Looking for the right substitution energy among palladium-doped crystals

The search is for one of 13 palladium-doped crystals with a substitution energy of 1.364 eV, give or take 0.040 eV. Each candidate is calculated in turn with PBEsol in the unnamed code.

The distance to the site's neighbours of every candidate is known from previous calculations. Here they are:

| candidate | crystal structure | defect | mean distance to neighbours (Å) |
|---|---|---|---|
| Zr2Rh | I4/mcm | Pd-doped, cell of 24 atoms | 2.80 |
| TiCo2 | cubic Laves | Pd-doped, cell of 24 atoms | 2.42 |
| CoMo3B3 | Cmcm | Pd-doped, cell of 42 atoms | 2.14 |
| TiAu2 | I4/mmm | Pd-doped, cell of 27 atoms | 2.77 |
| TiPt3 | P6_3/mmc | Pd-doped, cell of 32 atoms | 2.75 |
| SmCu4Ag | F-43m | Pd-doped, cell of 24 atoms | 2.95 |
| Pt3Ru2 | R-3m | Pd-doped, cell of 35 atoms | 2.77 |
| Fe3Ni13 | P-6m2 | Pd-doped, cell of 48 atoms | 2.52 |
| FePt3 | P4/mmm | Pd-doped, cell of 32 atoms | 2.72 |
| SnS2 | Fd-3m | Pd-doped, cell of 24 atoms | 2.39 |
| ThIr3B2 | P6/mmm | Pd-doped, cell of 36 atoms | 2.27 |
| CoPtSi2 | Pmn2_1 | Pd-doped, cell of 32 atoms | 2.56 |
| AgAu3 | Cu3Au type | Pd-doped, cell of 32 atoms | 2.86 |

Earlier results for palladium-doped crystals offer a useful guide: those with a larger distance to the site's neighbours mostly have a lower substitution energy.

Pd-doped SnS2 goes first, and its substitution energy comes out at 0.397 eV.

The value lies below the target. A crystal with a smaller distance to the site's neighbours should help, so Pd-doped CoMo3B3 (2.14 Å) is next, giving 1.345 eV.

So this is the crystal we set out to find, and it took two runs to get there.